For Mo4SeS7 (Cm) we are looking for the biaxial strain in the (001) plane that gives a band gap of 0.810 eV, with a tolerance of 0.006 eV. The calculations use PBE+D3(BJ) in GPAW 26.7.0. Keep in mind that runs are possible only at 0, +0.75, +1.5 and +2.25 %, and at no other setting.

We begin at 0 %, which gives 0.730 eV. Starting at the edge of the available settings gave a value below what we want. Nothing lies past that edge, so the search can only continue inward, with +0.75 %. That run gives 0.772 eV.

The linear estimate from the last two runs is about +1.43 %. We take +1.5 %, the nearest setting we have, which gives 0.808 eV. That is within the tolerance of the target, so the search ends here.